From 10 crystals of space group P4mm that contain platinum, a crystal with a degree of spin polarisation near the Fermi level of 14.3 %, within 2.0 %, is to be found. Candidates are calculated singly with WC in FLEUR MaX-R8.1. All structures had been relaxed with PBE before the values were calculated.

The following table gives the mean atomic mass of each candidate, known in advance.

```
candidate,mean atomic mass (u)
MnFeCo3Pt3,109
TaFeNiPt,123
CrFeNiPt,90
MnCoNiPt,92
Cd3CoAgPt3,136
FeNiPtW,123
FeNiPtMo,101
CoNiCuPt,94
TiCoCuPt,91
CoNiPdPt,105
```

Among crystals of space group P4mm that contain platinum, a higher mean atomic mass has mostly been found together with a higher degree of spin polarisation near the Fermi level in earlier calculations, and the search is guided accordingly.

1. For TiCoCuPt, the first candidate, the degree of spin polarisation near the Fermi level comes out as 23.2 %.
2. This is too high, so a crystal with a lower mean atomic mass is taken next: CrFeNiPt, with 90 u. It gives 13.9 %.

The crystal sought is thus identified after two runs.